The question here is at which pressure the density of CeRu4P12 (Im-3) reaches 6.198 g/cm³, within 0.010 g/cm³. I answered it with LDA calculations in the unnamed plane-wave code. Results can be computed for 0, 2, 4, 6 and 8 GPa, but not for any other setting.

The first run, at 0 GPa, gives 6.011 g/cm³. So far the result is too low. Since pressure raises the density, the next setting should be 4 GPa. The run with 4 GPa gives 6.135 g/cm³. A linear estimate from the last two runs puts the target near 6.0 GPa. The closest setting I can use is 6 GPa. The result there is 6.194 g/cm³. This is within the tolerance. The search is complete.

The table below lists all runs described above, in the order they were made.

```
pressure (GPa),density (g/cm³)
0,6.011
4,6.135
6,6.194
```